This search covers 15 crystals of three elements. The target is a formation energy of -1.9958 eV/atom, within 0.1000 eV/atom. optB88-vdW calculations in SIESTA 5.4.2 are run for one candidate at a time.

Each candidate's mean atomic mass is already known. The table below shows these values.

| candidate | structure | mean atomic mass (u) |
|---|---|---|
| TiSnSe4 | Pmn2_1 | 80 |
| ZrHfCl8 | P2 | 55 |
| GePbP2 | I-42d | 85 |
| MgGeO3 | C2/m | 29 |
| WMoO5 | I4mm | 51 |
| MgGeO3 | R-3 | 29 |
| LiAlO2 | R3m | 16 |
| LiMgSb | P4/nmm | 51 |
| TaNb4P5 | C2/m | 71 |
| VAlO4 | P6_3mc | 24 |
| Mn2FePd | P4/mmm | 68 |
| Ti2I3Cl3 | Pm | 73 |
| Na5Br2Cl3 | Immm | 38 |
| SrPbF4 | R-3m | 62 |
| TiSnS4 | P2/m | 49 |

Within crystals of three elements, the mean atomic masses and formation energies from earlier results mostly rise together. A higher mean atomic mass thus points to a higher formation energy. This guides which candidate is tried next.

Candidate one is Mn2FePd. Its calculated formation energy is 0.0376 eV/atom. Too high, so we move to a lower mean atomic mass. The candidate is MgGeO3 (C2/m), at 29 u. The calculation yields -2.2194 eV/atom. This is too low. A crystal with a higher mean atomic mass is next: Na5Br2Cl3, with 38 u. It gives -2.0630 eV/atom. This matches the target of -1.9958 eV/atom within the tolerance. It is the crystal that was sought.